Using HSE06@PBE in GPAW 26.7.0, the band gap was calculated for one candidate at a time, to find which of 12 crystals that contain beryllium reaches 2.470 eV, within 0.200 eV. The geometries used here come from an earlier relaxation with PBEsol, not with the method that produced the tabulated values.

The table below gives the mean atomic mass of each candidate, which is known beforehand.

| candidate | mean atomic mass (u) |
|---|---|
| Mg3BeO4 (P3m1) | 18 |
| CaBe2N2 (P-3m1) | 17 |
| Na2Be2O3 (P2_1/c) | 16 |
| ZnBe2Cd3S6 (P1) | 51 |
| Be5CdSe6 (P3m1) | 53 |
| CsRbNa2Be2F8 (P3) | 31 |
| MgBeHg2S4 (P3m1) | 70 |
| ZnBe2CdO4 (Pm) | 32 |
| MgBeO2 (P3m1) | 16 |
| MgBe2H6 (C222) | 5 |
| BeS (zinc blende) | 21 |
| ZnBeO2 (I-42d) | 27 |

The choice is guided by earlier results for crystals that contain beryllium. In these, crystals with a higher mean atomic mass mostly have a smaller band gap.

A first calculation for Na2Be2O3 yields a band gap of 6.183 eV. That is too high, so a crystal with a higher mean atomic mass comes next: ZnBe2Cd3S6, with a mean atomic mass of 51 u. It gives 3.047 eV. A linear estimate from the last two results points to a mean atomic mass near 57 u. The closest remaining candidate is Be5CdSe6, at 53 u, which yields 2.384 eV. This crystal is the one we were looking for, so the search stops here.